Search of films that contain ruthenium for a wanted net spin moment per atom

Here the task is to pick, out of 10 films that contain ruthenium, one whose net spin moment per atom is 0.31 μB, within 0.03 μB. Each candidate is run separately with PBEsol in SIESTA. For each candidate, the density of states near the Fermi level is available from earlier calculations:

| candidate | crystal structure | film | DOS within 0.2 eV of the Fermi level (states/eV per atom) |
|---|---|---|---|
| Zn2AgRu(100) | – | 7 Å, Ag at the surface | 0.663 |
| Co2RhRu2(11-20) | R3m | 7.8 Å | 1.502 |
| Al6Co4Ni5Ru5(110) | – | 10 Å, Co at the surface | 0.935 |
| CoRu(11-20) | R-3m | 3.9 Å | 1.894 |
| AlNiRu(001) | Cmcm | 3.8 Å | 1.160 |
| LiZn2Ru(100) | – | 7 Å, Li at the surface | 0.614 |
| FeRu2Si(110) | Heusler | 6.3 Å | 0.953 |
| Ta10CoRuMo8(110) | – | 9 Å, Ru at the surface | 0.805 |
| Zn2CdRu(100) | – | 7 Å, Cd at the surface | 0.600 |
| Al4CoPtRu2(110) | P4/mmm | 4.2 Å | 1.065 |

Among films that contain ruthenium, a higher density of states near the Fermi level mostly goes with a larger net spin moment per atom, at least in earlier results. That is a useful guide here.

Starting with Co2RhRu2(11-20), the result is 0.58 μB.

With the last result too high, AlNiRu(001) follows (density of states near the Fermi level 1.160 states/eV per atom, which is lower), and it gives 0.33 μB.

With that, the search is over, since this crystal meets the target within tolerance.